Biaxial strain in the (001) plane as a means of setting the volume per atom of Si2GeO6 (C222)

The aim is to find the biaxial strain in the (001) plane that brings the volume per atom of Si2GeO6 (C222) to 14.908 Å³ with a tolerance of 0.010 Å³. Calculations are carried out at the PBE+D3(BJ) level in SIESTA 5.4.2. Runs are available exclusively at 0, +0.75, +1.5 and +2.25 %, and no intermediate settings were examined.

The search begins at 0 %, where the value is 14.692 Å³. The result to date is too low. It is established that stretching a crystal usually gives it more volume, so the search continues with +0.75 %, for which a value of 14.769 Å³ is obtained. A linear estimate from the two latest runs gives approximately +2.10 %. Running at the nearest available setting, +2.25 %, yields 14.915 Å³. The target is reproduced within the tolerance, and the search terminates at this point.

The runs are tabulated below in the order in which they were made.

| strain (%) | volume per atom (Å³) |
|---|---|
| 0 | 14.692 |
| 0.75 | 14.769 |
| 2.25 | 14.915 |